Target band gap of WMoSe4 (P-6m2) and the corresponding biaxial strain in the (0001) plane

For WMoSe4 (P-6m2), the biaxial strain in the (0001) plane that brings the band gap to 0.76 eV within 0.01 eV was sought through calculations with PBE+D3(BJ) in VASP 6.6.1. The settings available for the runs are limited to -1.5, 0, +1.5 and +3 %.

A first run was made at 0 % and gave 0.78 eV. As the value was too high and the direction of change was not yet known, a second run was made at +1.5 %. It gave 0.76 eV. This lies within the tolerance, and the search was ended after two runs.